The aim is to find a crystal among 10 films with (0001) faces whose ionisation energy is 8.290 eV, accurate to 0.200 eV. Candidates are run one at a time with PBEsol in the unnamed plane-wave code.

From previous calculations, the mean nearest-neighbour distance of each candidate is as follows.

| candidate | crystal structure | film | mean nearest-neighbour distance (Å) |
|---|---|---|---|
| GeSb2Te2Se2(0001) | R-3m | 13.0 Å | 2.87 |
| BaMo3Te3(0001) | P6_3/m | 4.6 Å | 2.72 |
| LaOF(0001) | R-3m | 6.7 Å | 2.41 |
| GeO2(0001) | P3_221 | 11.4 Å | 1.74 |
| InCu3O2(0001) | R-3m | 6.5 Å | 1.91 |
| Mg3P2(0001) | P-3m1 | 13.0 Å | 2.56 |
| GaInO3(0001) | R-3 | 9.4 Å | 1.98 |
| SiO2(0001) | P3_221 | 12.7 Å | 1.60 |
| Gd2O3(0001) | P-3m1 | 11.7 Å | 2.30 |
| Si7S2O12(0001) | – | 13 Å, S at the surface | 1.65 |

Among films with (0001) faces, a larger mean nearest-neighbour distance has mostly gone with a lower ionisation energy in earlier results. We use this to choose the next candidate.

The search begins with InCu3O2(0001), giving 4.762 eV. This is below the target, so we move to a crystal with a smaller mean nearest-neighbour distance, namely SiO2(0001) (1.60 Å), which gives 8.371 eV. That makes this the crystal we were after, and the search is complete.